**Screening crystals that contain antimony by density**

We search 10 crystals that contain antimony for one with a density of 4.43 g/cm³, within 0.10 g/cm³. Each candidate is calculated in turn with PBE in VASP.

We already know the mean atomic mass of all candidates. It is listed here.

<table>
<tr><th>candidate</th><th>mean atomic mass (u)</th></tr>
<tr><td>Al12SbAs9P2 (Pm)</td><td>49</td></tr>
<tr><td>VGaSb4Se10 (Cm)</td><td>87</td></tr>
<tr><td>Ge2BiSbTe5 (Cm)</td><td>124</td></tr>
<tr><td>ZnCdSn2Sb4 (Ama2)</td><td>113</td></tr>
<tr><td>In7Ag4Sb (R3m)</td><td>113</td></tr>
<tr><td>CsHgSb (P6_3/mmc)</td><td>152</td></tr>
<tr><td>MnCoBi3Sb (Pm)</td><td>144</td></tr>
<tr><td>Li2PbSbN (P4/mmm)</td><td>71</td></tr>
<tr><td>AlB5Sb3N3 (Pm)</td><td>41</td></tr>
<tr><td>AlBSbAs (Pm)</td><td>59</td></tr>
</table>

For crystals that contain antimony, earlier results suggest that the mean atomic mass and the density tend to rise together. That helps in choosing which candidate to try.

1. Our first choice is VGaSb4Se10, with a result of 4.90 g/cm³.
2. This is too high, so we go to a crystal with a lower mean atomic mass: Li2PbSbN, whose mean atomic mass is 71 u. It gives 6.48 g/cm³.
3. This goes against the rule of thumb, since Li2PbSbN moved away from the target. The mean atomic mass is clearly not the only factor, and the search goes on. We need a lower value, so we choose AlB5Sb3N3 with its lower mean atomic mass of 41 u. It gives 4.42 g/cm³.

So this is the crystal that matches the target of 4.43 g/cm³, and the search ends.